Tuning the density of TaP (I4_1md) by pressure

To see at which pressure TaP (I4_1md) attains a density of 11.49 g/cm³, within 0.01 g/cm³, we run a sequence of calculations with PBEsol in the unnamed code. It is worth stating the constraint explicitly: the only settings available for runs are 0, 0.3, 0.7 and 1.5 GPa.

The first calculation is done at 0.7 GPa. It gives 11.43 g/cm³.

The value so far is too low. Since pressure raises the density, the next setting should lie on the side this indicates, and so we take 1.5 GPa, which gives 11.48 g/cm³. The result is close enough to the target of 11.49 g/cm³, and no further runs are needed.